# A worked example: biaxial strain in the (0001) plane and the mean nearest-neighbour distance of AlGa3InP5 (R3m)

Our question: at what biaxial strain in the (0001) plane does the mean nearest-neighbour distance of AlGa3InP5 (R3m) reach 2.3833 Å, within 0.0006 Å? We answer it with r2SCAN calculations in the unnamed code. We can only run the calculation at a fixed set of settings. These are 0, +0.75, +1.5 and +2.25 %.

Run one, at 0 %, gives 2.3757 Å. Physics tells us that stretching a crystal usually moves its atoms apart. The value is too low, so we step to +0.75 %. The result is 2.3788 Å. From a straight line through the last two results, we expect the target near +1.84 %. The nearest setting on offer is +1.5 %. There we get 2.3816 Å. A linear estimate from the last two runs puts the target near +1.96 %. We take the closest setting we have, +2.25 %. The result is 2.3844 Å. No setting reaches the target. The target of 2.3833 Å lies between the results for +1.5 % and +2.25 %, which are neighbours, but neither is within the tolerance. The closest is +2.25 %, with 2.3844 Å. A straight line between the two results reaches the target at about +1.96 %.